The task is to find which of 12 crystals that contain niobium reaches a Young's modulus of 177 GPa ±10 GPa. Candidates are run one by one with PET-MAD-S 1.6 in UPET. Each candidate's formation energy, from earlier calculations:

| candidate | formation energy (eV/atom) |
|---|---|
| Zr2TaNbN4 (P-6m2) | -1.651 |
| Hf3Nb5C7N (Amm2) | -0.974 |
| NbWSiC (Pmm2) | -0.118 |
| TiNb2Si2 (P4/mbm) | -0.804 |
| TiNbN2 (C2/m) | -1.586 |
| NbAl2Ir (P4/mmm) | -0.582 |
| TaNb3W4 (Cmmm) | -0.023 |
| ZrTi2NbSi6Ge2 (C222) | -0.482 |
| TaNb3 (Fm-3m) | -0.003 |
| Ta2Nb4AsP5 (Cm) | -1.025 |
| Ti2NbVN4 (C2/m) | -1.585 |
| Nb2Mo (P-3m1) | -0.040 |

Among crystals that contain niobium, those with a higher formation energy have mostly had a lower Young's modulus in earlier results. That guides which candidate to try.

1. First candidate Hf3Nb5C7N, result 426 GPa.
2. Since the value is too high, the next candidate is TaNb3, whose formation energy is higher (-0.003 eV/atom). Result: 49 GPa.
3. A linear estimate from the last two points gives a formation energy of about -0.333 eV/atom. ZrTi2NbSi6Ge2 (-0.482 eV/atom) is nearest and gives 234 GPa.
4. Too high. A higher formation energy should help, so NbWSiC (-0.118 eV/atom) comes next and yields 261 GPa.
5. NbWSiC breaks the rule of thumb and moves away from the target. The formation energy isn't everything. Since the value is too high, the next candidate is TaNb3W4, whose formation energy is higher (-0.023 eV/atom). Result: 184 GPa.

That is the one, so no further candidates need to be checked.